For MgZn5O6 (P3m1), we look for the biaxial strain in the (0001) plane that brings the density to 5.17 g/cm³, allowing a deviation of 0.01 g/cm³, and we do so by running PBEsol calculations in VASP. Here the choice is limited: a run can be performed at -1, 0, +1 and +2 %, and at no other setting.

Starting at 0 %, we obtain 5.22 g/cm³. We know that stretching a crystal usually lowers its density. With the current value too high, this points us toward +1 %, and the run there gives 5.17 g/cm³. The target is met at +1 % with 5.17 g/cm³, and the search has taken two runs.